The aim is to locate the biaxial strain in the (0001) plane for which WMoTe4 (P-6m2) has a mean nearest-neighbour distance of 2.7261 Å, accurate to 0.0020 Å, and VASP 6.6.1 calculations at the rev-vdW-DF2 level serve this purpose. Calculations are available only at -3, -1.5, 0, +1.5 and +3 %, so the answer has to be drawn from these settings.

A calculation at 0 % provides the starting value of 2.7340 Å. The result so far was too high, and since stretching a crystal usually moves its atoms apart, the next run used -1.5 %, which gave 2.7253 Å. This value is within the tolerance of the target, so no further runs were needed, and the search was complete after two runs.